We have been determining, by calculation with MACE-MPA-0 in MACE 0.3.16, which biaxial strain in the (110) plane gives PbTe (rock salt) a volume per atom of 34.936 Å³ to within 0.030 Å³. Our runs are restricted to -1.5, -1, -0.5 and 0 %, which means any answer must come from among these points.

The search opened with a run at 0 %, which gave 35.372 Å³. Since stretching a crystal usually gives it more volume, and the value found so far was too high, the search shifted to -0.5 %, where the result was 35.159 Å³. A straight line through the last two runs reaches the target at about -1.02 %. The nearest available setting is -1 %, and the run there gave 34.948 Å³. Since this is within the tolerance, the search was complete.

For reference, every run mentioned above is collected in the following table in the order it was carried out.

| strain (%) | volume per atom (Å³) |
|---|---|
| 0 | 35.372 |
| -0.5 | 35.159 |
| -1 | 34.948 |